To find the pressure that brings the density of ZnTe (zinc blende) to 6.090 g/cm³ (within 0.020 g/cm³), I ran a series of PBEsol calculations with Quantum ESPRESSO. The settings available are 0, 1, 2, 3 and 4 GPa. No other values can be run.

The run at 0 GPa is the starting point, and it yields 5.747 g/cm³. At this point the result is too low. The physics helps here: pressure raises the density. So 1 GPa is the sensible next step, and it returns 5.848 g/cm³.

The linear estimate through the last two runs is about 3.4 GPa. Running the nearest setting, 3 GPa, gives 6.038 g/cm³. A straight line through the last two runs reaches the target at about 3.5 GPa. The nearest available setting is 4 GPa, which gives 6.127 g/cm³. Neither 3 GPa nor 4 GPa is within the tolerance, although the target of 6.090 g/cm³ sits between their results and no setting lies between them. The closest result belongs to 4 GPa: 6.127 g/cm³. A linear estimate places the target at about 3.6 GPa.